This section searches 9 crystals that contain boron for a minimum direct gap of 2.648 eV, with a tolerance of 0.070 eV. We compute the minimum direct gap of one candidate after another with LDA in GPAW 26.7.0. Before these calculations, we relax the crystal structures with rev-vdW-DF2.

We know the mean atomic mass of all candidates in advance, as the table below shows.

| candidate | structure | mean atomic mass (u) |
|---|---|---|
| Al3B5N8 | C2 | 15 |
| B3AsN2 | Cm | 23 |
| InB2N3 | Amm2 | 30 |
| AlGaBN3 | Cmcm | 25 |
| AlB2N3 | P-6m2 | 15 |
| AlGa3B2N6 | Cm | 28 |
| AlB2N3 | Cm | 15 |
| BN | Fmm2 | 12 |
| AlBN2 | Pmma | 16 |

The choice of the next candidate follows a trend seen in earlier results for crystals that contain boron: a higher mean atomic mass mostly comes with a smaller minimum direct gap.

A first calculation, for AlGaBN3, returns 2.380 eV. We are below the target and move to B3AsN2, whose mean atomic mass of 23 u is lower. This gives 1.341 eV. Against the rule of thumb, the result for B3AsN2 moves away from the target. The mean atomic mass is thus only part of the picture, and we go on. We are below the target and move to Al3B5N8, whose mean atomic mass of 15 u is lower. This gives 2.882 eV. The last two results, joined by a straight line, point to a mean atomic mass of about 16 u. Of the candidates left, AlBN2 (16 u) comes closest, and its calculation returns 2.620 eV. The crystal therefore satisfies the condition, and the search stops here.